The task is to find the share of Ga replaced by Sc that puts the density of AlGa3In2N6 (Cm) at 6.072 g/cm³, with a tolerance of 0.060 g/cm³. We calculate with PBEsol, using VASP 6.6.1. The available settings are 0, 33.3, 66.7 and 100 %. There are no runs at any other setting.

The first calculation, at 100 %, yields 4.819 g/cm³. We started at one end of the settings and landed too low. So the search continues on the only side left, with 66.7 %, giving 5.173 g/cm³.

Closer, but not there yet. Further in the same direction, at 33.3 %, we get 5.610 g/cm³. Same direction, one step further: 0 %, with 6.109 g/cm³. This lies within the tolerance of the target, and the search is done.